The search is among 10 cadmium-doped crystals. The target is a maximum gap near the Fermi level of 2.16 eV, within 0.10 eV. Calculations are made singly, with r2SCAN+D4 in the unnamed plane-wave code.

The distance to the site's neighbours of each candidate is known from earlier calculations. The values are listed below.

| candidate | crystal structure | defect | mean distance to neighbours (Å) |
|---|---|---|---|
| Ag3SO4F | P-43m | Cd-doped, cell of 36 atoms | 2.3169 |
| ZnAg2SiS4 | Pc | Cd-doped, cell of 32 atoms | 2.5097 |
| AlGaInP3 | P3m1 | Cd-doped, +1% biaxial strain in the (0001) plane, cell of 24 atoms | 2.5200 |
| InAgO2 | R-3m | Cd-doped, cell of 28 atoms | 2.2857 |
| GaCuTe2 | I-42d | Cd-doped, cell of 40 atoms | 2.7778 |
| ZnInAsSe | R3m | Cd-doped, cell of 28 atoms | 2.6735 |
| BaCu2O2 | I4_1/amd | Cd-doped, cell of 30 atoms | 2.2592 |
| AlN | wurtzite | Cd-doped, cell of 72 atoms | 2.1539 |
| Li2O | antifluorite | Cd-doped, cell of 48 atoms | 2.2845 |
| ZnCN2 | I-42d | Cd-doped, cell of 48 atoms | 2.2042 |

Earlier results for cadmium-doped crystals show that those with a larger distance to the site's neighbours mostly have a smaller maximum gap near the Fermi level. This is used to guide the choice.

1. First, Cd-doped ZnInAsSe is calculated. The result is 0.64 eV.
2. Too low a value is found. Next comes Cd-doped ZnAg2SiS4, whose distance to the site's neighbours is smaller, at 2.5097 Å. The result is 2.18 eV.

The target of 2.16 eV is met by this crystal. The search stops here.